Target minimum direct gap among crystals that contain aluminium

Task: find which of 10 crystals that contain aluminium has a minimum direct gap of 3.41 eV within 0.10 eV, calculating the minimum direct gap with PBEsol in Quantum ESPRESSO for one candidate at a time. The mean atomic mass, already known, is listed for each candidate:

\begin{tabular}{lrr}
\hline
candidate & structure & mean atomic mass (u) \\
\hline
Sc3AlGa2N6 & Cm & 32.1 \\
ZnAlGaO4 & Imma & 32.3 \\
KAl2AgF8 & Cmmm & 29.4 \\
Al3Ga2Sb2As3 & Cm & 68.9 \\
Al2Ga3Sb5 & R3m & 87.2 \\
Al3Ga2InP6 & Cm & 43.4 \\
Al3InO6 & R3 & 29.2 \\
Al3InSb4 & P-4m2 & 85.4 \\
AlIn3Cu4O8 & C2/m & 47.1 \\
AlTlF4 & I4/mcm & 51.2 \\
\hline
\end{tabular}

The choice is guided by earlier results for crystals that contain aluminium: a higher mean atomic mass mostly means a smaller minimum direct gap. First: AlIn3Cu4O8, giving 0.77 eV. Below the target, so a lower mean atomic mass is needed: KAl2AgF8, at 29.4 u, gives 3.23 eV. Linear estimate from the last two results: mean atomic mass about 28.1 u. Closest remaining: Al3InO6 at 29.2 u, result 3.76 eV. No remaining candidate lies in the required mean atomic mass window of 29.2 u to 29.4 u, which follows from the results and the rule that guided the search. The search therefore stops here, after three runs. Closest was KAl2AgF8, at 3.23 eV.